### Setting the volume per atom of NiPdGe (P4/nmm) by variation of biaxial strain in the (001) plane

At which biaxial strain in the (001) plane does the volume per atom of NiPdGe (P4/nmm) reach 14.192 Å³, within 0.030 Å³? This is determined by calculations with MACE-MPA-0 in MACE. The available settings are limited to -1.5, 0, +1.5 and +3 %.

At 0 %, 13.968 Å³ is obtained.

The value so far is too low. Since stretching a crystal usually gives it more volume, the next setting was taken on the side this indicates: +3 %, which gave 14.419 Å³.

The last two runs, joined by a straight line, put the target near +1.5 %. At +1.5 %, the nearest available setting, 14.196 Å³ is obtained.

At +1.5 %, 14.196 Å³ lies within the tolerance. The search ends after three runs.